### Finding the pressure that gives W (bcc) a target lattice parameter a

At which pressure does the lattice parameter a of W (bcc) come to 3.110 Å, within 0.002 Å? To answer this, PBEsol calculations are run in Quantum ESPRESSO 7.5 at several settings. Only the settings 0, 5, 10 and 15 GPa can be computed.

At 0 GPa, the first calculation gives 3.152 Å. The current result is too high. Since pressure usually shortens the lattice parameters, the next setting is chosen on the side that corrects this, which is 5 GPa. It gives 3.137 Å.

From the last two runs, a linear estimate puts the target at about 14.0 GPa. The run is made at 15 GPa, the nearest available setting, and gives 3.109 Å. This result is within the tolerance, so the search ends here.